Using r2SCAN in VASP, the density of CoWP (Pnma) is calculated at several values of the pressure until it comes to 13.167 g/cm³, within 0.020 g/cm³. Only the following settings can be run: 0, 3, 6 and 12 GPa.

A first calculation at 0 GPa gives 12.666 g/cm³. Current value: too low. Because pressure raises the density, the search moves toward 3 GPa. Result: 12.795 g/cm³.

A straight line through the last two runs reaches the target at about 11.7 GPa. The nearest available setting is 12 GPa, which gives 13.155 g/cm³. With this, the target 13.167 g/cm³ is met within the tolerance. The search is complete.